Which crystal has a maximum gap near the Fermi level of 3.3 eV, within 0.1 eV? There are 11 aluminium-doped crystals to choose from. We calculate the maximum gap near the Fermi level for one at a time, with PBEsol in VASP 6.6.1. Each candidate's distance to the site's neighbours is known from earlier calculations and is shown in the table.

| candidate | crystal structure | defect | mean distance to neighbours (Å) |
|---|---|---|---|
| SiGe | zinc blende | Al-doped, cell of 32 atoms | 2.4471 |
| Hf2SiSnO8 | I-4m2 | Al-doped, cell of 48 atoms | 1.7504 |
| Cd5HgS6 | Pm | Al-doped, cell of 24 atoms | 2.3025 |
| Si3Ge2SnN8 | Pm | Al-doped, cell of 28 atoms | 1.8657 |
| SiCO4 | C222_1 | Al-doped, cell of 24 atoms | 1.7330 |
| ZnCdSeS | P3m1 | Al-doped, cell of 36 atoms | 2.3641 |
| ZrSiC2 | R3m | Al-doped, cell of 28 atoms | 2.1071 |
| C | diamond | Al-doped, cell of 32 atoms | 1.8130 |
| MgSc2S4 | spinel | Al-doped, cell of 28 atoms | 2.4385 |
| Y2ScGaN4 | R-3m | Al-doped, cell of 32 atoms | 2.1980 |
| Zn5SeS4 | Cm | Al-doped, cell of 30 atoms | 2.2984 |

Among aluminium-doped crystals, a larger distance to the site's neighbours mostly goes with a smaller maximum gap near the Fermi level. This is known from earlier results, and it guides our choice.

The first candidate is Al-doped Zn5SeS4. Its maximum gap near the Fermi level comes out as 1.7 eV. This is too low. So we pick a crystal with a smaller distance to the site's neighbours: Al-doped ZrSiC2, with 2.1071 Å. It gives 1.0 eV. For Al-doped ZrSiC2 the value moved the wrong way. The rule of thumb fails here. The distance to the site's neighbours alone does not decide the result. We continue. We are too low. A crystal with a smaller distance to the site's neighbours should help. Al-doped SiCO4 has 1.7330 Å and gives 6.2 eV. A linear estimate from the last two results gives a distance to the site's neighbours of about 1.9416 Å. Among the crystals left, Al-doped Si3Ge2SnN8 is nearest, at 1.8657 Å. There we get 2.6 eV. By a linear estimate, the target needs a distance to the site's neighbours of about 1.8399 Å. The nearest crystal left is Al-doped C, with 1.8130 Å. Its value is 3.2 eV. The search ends here, since this crystal is the one we looked for.